Using PET-MAD-S 1.6 in UPET, we look for a crystal with a shear modulus of 21.3 GPa, within 2.0 GPa, among 8 crystals of four elements. The candidates are calculated one by one.

From earlier calculations we already know the volume per atom of every candidate. Here they are:

| candidate | volume per atom (Å³) |
|---|---|
| Ba2Ag2SeC (P-6m2) | 25.6 |
| PtReTe2S2 (Imm2) | 23.9 |
| Mg3Hg3Te4Se2 (P3m1) | 32.2 |
| LuNb4AgO12 (P-1) | 17.3 |
| Y3ScGa2N6 (Cm) | 15.0 |
| Ga2InSb2P (I-4m2) | 27.7 |
| HfCu2WO6 (R-3) | 11.1 |
| HfWSiC (R3m) | 14.0 |

To choose the next candidate, we use a trend seen in earlier results for crystals of four elements: those with a larger volume per atom mostly have a lower shear modulus.

First we calculate Ba2Ag2SeC and obtain 10.0 GPa.

Since we are below the target, we move to a smaller volume per atom and try PtReTe2S2, with a volume per atom of 23.9 Å³. This gives 14.6 GPa.

That is too low, so the next candidate should have a smaller volume per atom: LuNb4AgO12, with 17.3 Å³. It gives 20.4 GPa.

We are within the tolerance now, so the search stops here with this crystal after three runs.